Adjusting biaxial strain in the (110) plane to reach a chosen minimum direct gap in ZrSnSe4 (I-4)

Task: set the biaxial strain in the (110) plane so that the minimum direct gap of ZrSnSe4 (I-4) is 1.08 eV, within 0.02 eV. Method: RPBE. Program: GPAW. Before these calculations, the structures had been relaxed with PBEsol. Calculations can be done at 0, +1.5, +3 and +4.5 % and at no other setting.

Run 1 is at +4.5 %. It gives 0.73 eV. The value from the first run is too low. That run used an extreme setting, so only one direction is left. We take +3 % next. The result is 0.83 eV. From the last two runs, a straight line puts the target at about -0.8 %. At 0 %, the closest setting, the run gives 1.08 eV. This lies within the tolerance. The search is complete after three runs.